Which of 9 crystals that contain scandium had a Debye temperature of 913.21 K, within 10.00 K? To find out, we calculated the Debye temperature of one candidate at a time, using PET-OMAD-S in UPET.

To guide the search, we used the mean atomic mass, which was already known for all candidates. The table below gives it.

| candidate | structure | mean atomic mass (u) |
|---|---|---|
| Sc3TlC | Pm-3m | 70.25 |
| ScAgTeS | Pmm2 | 78.12 |
| Sc2GaAg | P4/mmm | 66.88 |
| ScAlIn2N4 | P2/m | 44.70 |
| Sc3PbSe4 | Pm-3m | 82.24 |
| ScCuTe2 | R-3m | 90.93 |
| Sc4AlN5 | Immm | 27.68 |
| NaScSe2 | R-3m | 56.47 |
| ScZrBC2 | Cmcm | 34.20 |

We used a trend seen in earlier results for crystals that contain scandium: those with a higher mean atomic mass mostly had a lower Debye temperature. This guided which candidate we picked.

1. As the first candidate we took NaScSe2. The result was 300.83 K.
2. Since the value was too low, the next candidate needed a lower mean atomic mass. We took Sc4AlN5 (27.68 u), which gave 906.63 K.

The value lay within the tolerance, so this crystal was the one, and the search was complete after two runs.